**Locating a prescribed band gap among crystals of space group I4_1md**

Task: among 15 crystals of space group I4_1md, find one with a band gap of 3.51 eV (tolerance 0.20 eV). Method: LAK, in VASP 6.6.1, one candidate per run. Before these calculations, the structures had been relaxed with r2SCAN. Known in advance, the mean atomic mass of every candidate:

| candidate | mean atomic mass (u) |
|---|---|
| TaVO4 | 49.31 |
| WSiO4 | 45.99 |
| TaAs | 127.94 |
| TiTaO4 | 48.80 |
| TiMoN | 52.61 |
| TaAlO4 | 45.32 |
| ScTaO4 | 48.32 |
| HfSnO4 | 60.20 |
| MoPbO4 | 61.19 |
| LaRhAs | 105.58 |
| CaMgHN | 19.85 |
| TaP | 105.96 |
| YRhAs | 88.91 |
| NbN | 53.46 |
| HfSiO4 | 45.10 |

Earlier results for crystals of space group I4_1md show that those with a higher mean atomic mass mostly have a smaller band gap. This guides the choice among the candidates.

1. First candidate: TaP, with a band gap of 0.00 eV.
2. Since the last result is too low, the next candidate has a lower mean atomic mass: HfSiO4, at 45.10 u, giving 4.11 eV.
3. Estimate (straight line, last two results): mean atomic mass of 53.98 u. Remaining candidate closest to it: NbN, 53.46 u. Result: 0.65 eV.
4. A straight line through the last two results puts the target at a mean atomic mass of about 46.55 u. Nearest among those left: WSiO4 (45.99 u), which gives 0.94 eV.
5. The result falls short of the target. Next: TaAlO4, whose mean atomic mass is lower (45.32 u). Result: 3.39 eV.

This meets the target of 3.51 eV, so the search ends with this crystal.